**The strain normal to the plane of SiGeO4 (P-42_1m) as a function of biaxial strain in the (100) plane**

The aim is to find, by calculation with rigid-ion Morse in LAMMPS, the biaxial strain in the (100) plane for which the strain normal to the plane of SiGeO4 (P-42_1m) equals 0.7 % within 0.1 %. Calculations are available at -1.6, -0.8, +0.8 and +1.6 % and at no other settings.

The search opens with a run at +1.6 %, which gives −1.3 %. So far the result is too low. It is known that a crystal that is stretched in a plane usually gets thinner across it, and this points the search toward −0.8 %. The value there is 0.7 %. That is close enough to the target of 0.7 %, so no further run is needed.